Picking a crystal by its density from crystals of space group P-6m2 that contain carbon

The task is to find, among 12 crystals of space group P-6m2 that contain carbon, a crystal whose density is 8.75 g/cm³ within 0.30 g/cm³. I run LDA in GPAW for one candidate after another. The following table gives the known mean atomic mass of every candidate.

```
candidate	mean atomic mass (u)
Ta4AlGeC2	106
Ti3NbAl2C2	39
WBC	69
Ti2NbSiC2	40
MoBC	40
TiAlWC	68
TaNb2C3	67
ZrHfC2	73
TaMoC2	75
SiSnC2	43
SiPbC2	65
TaNbC2	74
```

I choose the candidates using a trend from earlier results: among crystals of space group P-6m2 that contain carbon, the density is mostly higher where the mean atomic mass is higher.

1. The first candidate is WBC, and its density comes out as 13.03 g/cm³.
2. Too high. The next candidate should have a lower mean atomic mass, so I pick Ti2NbSiC2 (40 u), which gives 5.65 g/cm³.
3. This is too low, so I take a crystal with a higher mean atomic mass next: SiPbC2, whose mean atomic mass is 65 u. It gives 6.21 g/cm³.
4. The result is below the target. I therefore choose TiAlWC, with a higher mean atomic mass of 68 u, and get 8.71 g/cm³.

This is the crystal I was after, which ends the search.